Calculations with PBE+D3, performed in SIESTA, were used to establish at which strain along [001] under uniaxial stress the minimum direct gap of Ca3SbN (Pm-3m) came to 0.27 eV within a tolerance of 0.01 eV. Runs were possible only at the following settings: 0, +1.2, +2.4 and +3.6 %.

At 0 %, the initial calculation yielded 0.37 eV.

Because the opening run sat at an extreme of the range and its result exceeded the target, the search continued from the one side left open. Setting +1.2 % was tried next and yielded 0.34 eV.

A straight line through the last two results reached the target at about +4.0 %. The nearest available setting was +3.6 %, which gave 0.26 eV.

This value satisfied the tolerance set for the target, and the search finished after three runs in total.